Search over biaxial strain in the (110) plane for a given Fermi velocity of Al2NiCu (P4/mmm)

The runs below seek the biaxial strain in the (110) plane at which Al2NiCu (P4/mmm) has a Fermi velocity of 8.89 ×10⁵ m/s, within 0.07 ×10⁵ m/s. All of them were carried out with PBE in VASP 6.6.1. Runs can be carried out at -4.5, -3, -1.5 and 0 % and at no other settings.

The initial run is made at 0 % and gives 9.26 ×10⁵ m/s. The search began at one end of the settings, where the result turned out too high. Only one direction was left open after that, and the following run, at -3 %, gave 9.08 ×10⁵ m/s. The previous step was in the right direction but too small. A run further on, at -4.5 %, returns 8.73 ×10⁵ m/s. Between the neighbouring settings -4.5 % and -3 % the result passes the target of 8.89 ×10⁵ m/s, but neither of them lands within the tolerance, and no setting satisfies the search. The nearest result belongs to -4.5 %, with 8.73 ×10⁵ m/s. Interpolating linearly between the two gives an estimate of about -3.8 %.

The runs described above are summarised in the table that follows, listed in the order in which they were run.

```
strain (%)  mean Fermi velocity (×10⁵ m/s)
0                                     9.26
-3                                    9.08
-4.5                                  8.73
```